The task is to find the pressure at which the volume per atom of CrN (I4/mmm) reaches 8.52 Å³, within 0.02 Å³. We answer it with PBE calculations in Quantum ESPRESSO 7.5. Calculations are available only at 0, 2.5, 5 and 10 GPa, so the answer has to be chosen from among these settings.

The first run, at 0 GPa, gives 8.85 Å³. The result up to now is too high. It is known that pressure lowers the volume per atom, so the setting should be changed in that sense, and we therefore try 5 GPa, obtaining 8.67 Å³. On a straight line through the last two points, the target lies at about 9.2 GPa. The closest setting we can use is 10 GPa, and there the result is 8.52 Å³. With this result inside the tolerance, the search is finished.

The following table gathers the runs from the steps above, kept in the sequence in which they were made.

```
pressure (GPa)  volume per atom (Å³)
0                               8.85
5                               8.67
10                              8.52
```